Our aim was to identify, among 13 crystals that contain nickel, a crystal with a longitudinal speed of sound of 5.2 km/s to within 0.1 km/s. Each candidate's longitudinal speed of sound was calculated in turn with PET-OMat-S in UPET. For each candidate we already had the mean atomic mass, as shown in the following table.

| candidate | structure | mean atomic mass (u) |
|---|---|---|
| CdNi3N | Pm-3m | 60.5 |
| Zn3GaNi3Pb | Amm2 | 81.1 |
| NiRuSi2 | Pmn2_1 | 54.0 |
| NiAgRu2 | P4/mmm | 92.2 |
| ZrTiNi8As4 | Cmmm | 64.9 |
| Cs4Ni3HgF12 | R-3m | 56.8 |
| NiAg3 | Cu3Au type | 95.6 |
| Al4NiCu2Ru | Pmmm | 49.3 |
| FeCoNiCu | Pmm2 | 59.3 |
| Ta2NiO6 | Cmmm | 57.4 |
| Fe2CoNiPd2 | Amm2 | 73.7 |
| CoNi2 | C2/m | 58.8 |
| VNiCu | Imm2 | 57.7 |

For crystals that contain nickel, previous results indicate that the longitudinal speed of sound tends to be lower where the mean atomic mass is higher, and the choice of the next candidate followed this trend.

We began with NiAg3 and obtained a longitudinal speed of sound of 3.9 km/s. The result was too low. We therefore chose a candidate with a lower mean atomic mass, Fe2CoNiPd2 with 73.7 u, and obtained 5.1 km/s. This is the crystal that was sought, so the search ended here after two runs.